This search looks among 9 point defects in crystals that contain aluminium for one whose defect formation energy equals 0.7 eV, within 0.1 eV. Candidates are calculated one after the other with PBEsol in ABINIT 10.8.3.

Earlier calculations provide the outward shift of the neighbours for every candidate, as shown in the following table.

```
candidate  crystal structure                                                                         defect  mean outward shift of neighbours (Å)
MgAlB4                  Immm                                                   Al vacancy, cell of 23 atoms                                 0.013
Al2BP3                 I-4m2                                                    B vacancy, cell of 29 atoms                                 0.134
LiAl                I4_1/amd  Al-on-Li antisite, −0.75% biaxial strain in the (001) plane, cell of 32 atoms                                 0.014
YAl2             cubic Laves                                                    Y vacancy, cell of 23 atoms                                 0.004
AlB2P3                  P3m1                                P-on-B antisite (site 2 of 2), cell of 24 atoms                                 0.213
Al2PN                    R3m                                                    N vacancy, cell of 27 atoms                                 0.045
AlAgTe2                 R-3m                                                   Te vacancy, cell of 27 atoms                                −0.648
TiAlIrRu                P4mm                                            Ru-on-Ir antisite, cell of 32 atoms                                −0.008
YAl2GaN4               P-42m                                            Ga-on-Al antisite, cell of 32 atoms                                 0.054
```

Among point defects in crystals that contain aluminium, a larger outward shift of the neighbours has mostly gone with a higher defect formation energy in earlier results. This trend guides the choice of candidates. Starting with the P-on-B antisite in AlB2P3, the calculated defect formation energy is 1.9 eV. Because the value is too high, the search turns to the Ru-on-Ir antisite in TiAlIrRu, which has a smaller outward shift of the neighbours (−0.008 Å). The calculation gives 0.0 eV. The last two results, joined by a straight line, meet the target at an outward shift of the neighbours of about 0.073 Å. Of the remaining crystals, the Ga-on-Al antisite in YAl2GaN4 (0.054 Å) is closest. It gives 1.6 eV. By a straight line through the two latest results, the target lies near an outward shift of the neighbours of 0.019 Å. So next is the Al-on-Li antisite in LiAl, at 0.014 Å: 0.7 eV. The search is complete after four runs, because this crystal matches the target within the tolerance.